Adjustment of share of Mo replaced by Ta to meet a lattice parameter b specification for Pt3IrMo4 (Pmm2)

Target: a lattice parameter b of 4.4959 Å for Pt3IrMo4 (Pmm2), within 0.0020 Å. The setting varied is share of Mo replaced by Ta, and the lattice parameter b is calculated with PET-MAD-S 1.6 using UPET 0.3.1. Only the following settings can be checked: 0, 6.25, 12.5 and 25 %.

Starting at 6.25 % yields 4.4700 Å.
The result falls short of the target, and a single run cannot tell which way to move. At 25 %, the second run gives 4.4972 Å.
The result meets the target (4.4959 Å) within tolerance. Search complete.
Between the runs, interpolation puts exactly 4.4959 Å at about 24.10 %.